**Locating a wanted Debye temperature among crystals of space group I-4m2**

One candidate at a time, calculations with PBEsol in the unnamed code determine the Debye temperature until one of 10 crystals of space group I-4m2 gives 366.49 K within 20.00 K. Each candidate comes with a known mean atomic mass, given below.

| candidate | mean atomic mass (u) |
|---|---|
| Zr2Mo2CN | 66.7 |
| Mg2Zn2HgSe5 | 77.5 |
| Ti4CN2 | 33.1 |
| GaIn2Sb3 | 110.8 |
| BaMgAl3 | 48.5 |
| Hf2TiSiO8 | 46.7 |
| LuScAs2O8 | 41.5 |
| Al2In3P5 | 55.3 |
| PdPtGe | 124.7 |
| YTaSi2O8 | 37.8 |

The search relies on a trend from earlier results for crystals of space group I-4m2: where the mean atomic mass is higher, the Debye temperature is mostly lower.

LuScAs2O8 comes first and gives 498.82 K. Since the value lies above the target, the search picks Al2In3P5, whose mean atomic mass of 55.3 u is higher. It gives 354.67 K. The crystal therefore fits the target, which ends the search.